We asked at which pressure the Fermi velocity of HfTiMo2 (P2/m) reaches 4.156 ×10⁵ m/s, to within 0.007 ×10⁵ m/s, and answered this with PBEsol calculations in GPAW. Only the settings 0, 1.5, 3, 4.5 and 6 GPa are accessible in these calculations.

We started at 0 GPa, which gives 4.108 ×10⁵ m/s. Because the first run was made at an extreme setting and its value came out too low, the search can move in one direction only. With 3 GPa, the result is 4.178 ×10⁵ m/s.

Fitting a straight line to the last two points gives an estimate of about 2.1 GPa. The next run is at the nearest available setting, 1.5 GPa, and gives 4.143 ×10⁵ m/s. The target of 4.156 ×10⁵ m/s lies between the results for the neighbouring settings 1.5 GPa and 3 GPa, but neither result is within the tolerance. The closest is 1.5 GPa, with 4.143 ×10⁵ m/s. A straight line between the two results reaches the target at about 2.1 GPa.